Adjusting thickness of a film with (110) faces to reach a target mean nearest-neighbour distance for Ag (fcc)

This search looks for the thickness of a film with (110) faces at which the mean nearest-neighbour distance of Ag (fcc) equals 2.7854 Å within 0.0010 Å. Each run is a PBEsol calculation in GPAW. Only the following settings can be used for a run: 5.7, 7.2, 8.6 and 10 Å.

The run at 10 Å comes first and gives 2.8058 Å. Because the first run, at the end of the range, gave a value that was too high, I could only move in one direction. I chose 7.2 Å and obtained 2.8024 Å. That moved toward the target without reaching it. I continue in the same direction to 5.7 Å and get 2.7849 Å. That is within the tolerance, so the search stops here.

For reference, here are all the runs from this workflow in the order in which they were carried out.

| thickness (Å) | mean nearest-neighbour distance (Å) |
|---|---|
| 10 | 2.8058 |
| 7.2 | 2.8024 |
| 5.7 | 2.7849 |